The static permittivity of MoS2 (P6_3/mmc) as a function of pressure

We ask at which pressure the static permittivity of MoS2 (P6_3/mmc) reaches 14.7, within 0.1, and answer with PBE+D3(BJ) calculations in VASP. Runs are available at 0, 2, 4 and 8 GPa and at no other setting.

A first calculation at 4 GPa gives 13.9.

Too low so far. Lacking a direction from a single run, we calculate at 0 GPa and obtain 12.9.

A straight line through the two latest points meets the target near 7.2 GPa. At 8 GPa, the closest available setting, we obtain 14.6.

This is within the tolerance, so the search ends.